## Finding the biaxial strain in the (111) plane at which GaP (zinc blende) attains a chosen band gap

At what biaxial strain in the (111) plane does GaP (zinc blende) reach a band gap of 1.382 eV, within 0.020 eV? I addressed this with a series of PBEsol calculations in VASP. Calculations can be carried out only at the following settings: -3, -2, -1 and 0 %.

I started the search at 0 %, which gave 1.456 eV. Starting from an extreme setting gave a value that was too high. With every remaining setting on one side, −2 % was tried next, and the result was 1.252 eV. A straight line through the last two runs reaches the target at about −0.7 %. The nearest available setting is −1 %, which gave 1.371 eV. This lies within the tolerance around the target of 1.382 eV, so I ended the search after three runs.